# Finding the right biaxial strain in the (0001) plane for a chosen density in AlGa2Sb3 (P3m1)

At which biaxial strain in the (0001) plane does the density of AlGa2Sb3 (P3m1) reach 5.19 g/cm³, within 0.01 g/cm³? Calculations with PET-OMAD-S in UPET 0.3.1 can answer this. Runs were possible at a fixed set of settings only. These were -1.6, -0.8, 0, +0.8 and +1.6 %.

At -1.6 %, the calculation gives 5.25 g/cm³.

The current value is too high. Here the physics helps, since stretching a crystal usually lowers its density. The next setting is therefore 0 %. It gives 5.13 g/cm³.

A linear estimate puts the target at roughly -0.80 %. We try -0.8 %, the nearest setting, and get 5.19 g/cm³.

This is close enough to the target of 5.19 g/cm³. The search stops after three runs.

The table below lists every run described above, in the order they were made.

```
strain (%)  density (g/cm³)
-1.6                   5.25
0                      5.13
-0.8                   5.19
```